Calculations with PBE in the unnamed code were used to find the thickness of a film with (010) faces at which MgZn2O3 (Imm2) has a minimum direct gap of 2.2 eV, within 0.1 eV. The settings at which runs are possible are limited to 4.9, 9.8, 14.7 and 19.6 Å.

A value of 1.8 eV was obtained from the first run, at 9.8 Å. Too low a value was obtained, and one run does not show which way to go. A second run at 19.6 Å gave 1.5 eV.

The last step went the wrong way, so 4.9 Å, on the other side, was run next. It gave 2.2 eV. The target of 2.2 eV is met within the tolerance, so no further runs were needed.